We seek the biaxial strain in the (100) plane at which Ni3PdSi3Ge (Pm) has a density of 6.92 g/cm³, to within 0.01 g/cm³, and determine it with r2SCAN calculations in GPAW 26.7.0. Calculations are available only at the following settings: -1, 0, +1 and +2 %.

A first calculation at 0 % yields 6.99 g/cm³. It helps here to recall that stretching a crystal usually lowers its density. The value obtained so far is too high, so the next run uses +1 %, on the side this indicates, and yields 6.91 g/cm³. The target of 6.92 g/cm³ is thus met within the tolerance, and the search ends. An interpolation between the runs places the exact value of 6.92 g/cm³ at about +0.88 %.